Looking for the biaxial strain in the (10-10) plane that gives Ga2CS (P3m1) a mean nearest-neighbour distance of 2.0581 Å (within 0.0008 Å). Using LDA in VASP 6.6.1. Settings are limited to 0, +1.2, +2.4 and +3.6 %. Other values cannot be run.

Initial setting 0 %. Got 2.0457 Å. The result is too low. From physics, stretching a crystal usually moves its atoms apart. So the search goes to +2.4 %. It gives 2.0566 Å.

Closer, still short. Further to +3.6 %. Result: 2.0605 Å. The search ends here. The results for +2.4 % and +3.6 % bracket 2.0581 Å, but both miss the tolerance. +2.4 % comes closest with 2.0566 Å. A line through the two results hits 2.0581 Å near +2.9 %.